# Searching crystals that contain sodium for a given formation energy

I wanted one of 10 crystals that contain sodium with a formation energy of -2.473 eV/atom, within 0.080 eV/atom. The candidates were calculated one by one with SevenNet-l3i5 in SevenNet. Here is the mean nearest-neighbour distance for each candidate, taken from earlier calculations:

```
candidate             mean nearest-neighbour distance (Å)
Na4ZnTe2Cl2 (I4/mmm)                                2.766
Na2LiGa3Se3S3 (P31c)                                2.615
NaBr (rock salt)                                    3.020
Na3Bi (P6_3/mmc)                                    3.206
NaLaPd10 (P6/mmm)                                   2.772
Na4SiGeO6 (Cm)                                      1.895
NaLi3Nb4O12 (R3)                                    1.961
NaLaTa2O6 (P4/mmm)                                  2.176
Na3CaBiSe4 (P-43m)                                  2.877
NaTi2O3 (P-3m1)                                     2.143
```

What helps here is that, in earlier results for crystals that contain sodium, a larger mean nearest-neighbour distance has mostly come with a higher formation energy. So the mean nearest-neighbour distance can guide which one to check.

Starting with Na4ZnTe2Cl2, the calculated formation energy is -1.077 eV/atom. Too high. Moving to a smaller mean nearest-neighbour distance, the next candidate is NaTi2O3 (2.143 Å), which gives -2.455 eV/atom. This one meets the target of -2.473 eV/atom, so the search ends here after two runs.